### Setting the mean nearest-neighbour distance of MgSc6HfO12 (C2) through the biaxial strain in the (001) plane

At which biaxial strain in the (001) plane does the mean nearest-neighbour distance of MgSc6HfO12 (C2) reach 1.995 Å, within 0.001 Å? Answered by PBE calculations in VASP. Runs are possible only at -1.5, -1, -0.5 and 0 %.

First run at -1 %: 1.989 Å.

Stretching a crystal usually moves its atoms apart. With the value too low, this points to -0.5 %, which gives 1.992 Å.

A straight line through the last two runs reaches the target near 0.00 %. The nearest available setting is 0 %, which gives 1.995 Å.

This is within tolerance, and the search ends after three runs.

Below is every run from this text, in run order.

| strain (%) | mean nearest-neighbour distance (Å) |
|---|---|
| -1 | 1.989 |
| -0.5 | 1.992 |
| 0 | 1.995 |